Search among 9 films with (001) faces for an electron affinity of 3.19 eV, tolerance 0.10 eV. Method: LAK in VASP 6.6.1, one candidate per run. The crystal structures were relaxed beforehand with PBE. From earlier calculations, the band gap of every candidate is known. It is listed below.

\begin{tabular}{lrrr}
\hline
candidate & crystal structure & film & band gap (eV) \\
\hline
KI(001) & rock salt & 18.0 Å & 4.4 \\
KBr(001) & rock salt & 10.1 Å & 4.9 \\
ScN(001) & rock salt & 11.3 Å & 0.6 \\
NaBiO2(001) & C2/c & 9.6 Å & 2.4 \\
SnO2(001) & I4\_1/amd & 10.4 Å & 0.3 \\
Ca3Pb2Br10(001) & – & 11 Å, Pb at the surface & 3.4 \\
SiO2(001) & P4\_12\_12 & 8.9 Å & 4.0 \\
SrO(001) & rock salt & 10.4 Å & 2.7 \\
Ge(001) & diamond & 17.3 Å, H-capped & 1.1 \\
\hline
\end{tabular}

Earlier results for films with (001) faces show that a larger band gap mostly goes with a smaller electron affinity. This guides the choice.

We start with KBr(001). Result: 1.40 eV. Too low. Next is a crystal with a smaller band gap: Ca3Pb2Br10(001), at 3.4 eV. It gives 3.03 eV. Too low. We choose SrO(001), with a smaller band gap of 2.7 eV. It gives 1.15 eV. SrO(001) went the wrong way. So the band gap is not all that counts. We go on. As the result falls short of the target, we turn to a crystal with a smaller band gap, namely ScN(001) (0.6 eV), which yields 3.24 eV. That matches the target of 3.19 eV. This is the crystal sought.